Which of 14 crystals of four elements has a bulk modulus of 267.00 GPa, within 9.00 GPa? We calculate the bulk modulus for one candidate at a time, using PET-OMat-S in UPET.

For each candidate, the volume per atom is already known from earlier calculations. The table shows these values.

| candidate | structure | volume per atom (Å³) |
|---|---|---|
| Sc2Au2GeSn | P-4m2 | 21.9 |
| Hg5TeSe2S2 | Imm2 | 30.4 |
| GaIn4Sb2P3 | Imm2 | 29.0 |
| LiLaCdSb2 | Pmmm | 26.6 |
| MnFe4Co2Ni3 | P4mm | 11.1 |
| MnCoNi2B4 | Pm | 8.0 |
| Mn2Al4NiAg | Pmmm | 13.7 |
| ZrTi2CN2 | P3m1 | 10.7 |
| Y3Sc4AlN8 | Pm | 12.5 |
| Ti2TaAl11Ni2 | P4mm | 15.0 |
| HfNb2CN2 | C2/m | 11.5 |
| Hf3Co4Ni2Si6 | Fmmm | 13.4 |
| TaNb3VN5 | Cm | 10.6 |
| Zr3Ta2CN4 | Amm2 | 12.0 |

The choice was guided by earlier results for crystals of four elements. In that group, those with a larger volume per atom mostly have a lower bulk modulus. For Y3Sc4AlN8, the first candidate, we get 162.68 GPa. That value is too low. We move to a smaller volume per atom and take MnCoNi2B4, whose volume per atom is 8.0 Å³. The result is 259.77 GPa. It meets the target within the tolerance. The search needed two runs to find this crystal.